Here I determine, with PBEsol calculations in VASP 6.6.1, the biaxial strain in the (10-10) plane at which AlGa2N3 (P3m1) has a mean nearest-neighbour distance of 1.9080 Å within 0.0010 Å. My calculations cover -1.6, -0.8, 0, +0.8 and +1.6 % and nothing else.

Starting at +1.6 %, I get 1.9312 Å. The value so far is too high. Since stretching a crystal usually moves its atoms apart, I moved to 0 %, which gave 1.9200 Å.

A linear estimate gives about -1.71 %. The nearest setting to that is -1.6 %, where the result is 1.9047 Å. The results at -1.6 % and 0 % bracket the target. At -0.8 %, between the two, I get 1.9122 Å. The search ends without a match. The target, 1.9080 Å, falls between the results for the neighbouring settings -1.6 % and -0.8 %, and neither result is within the tolerance. My best run is -1.6 %, with 1.9047 Å. A linear estimate between the two gives about -1.25 %.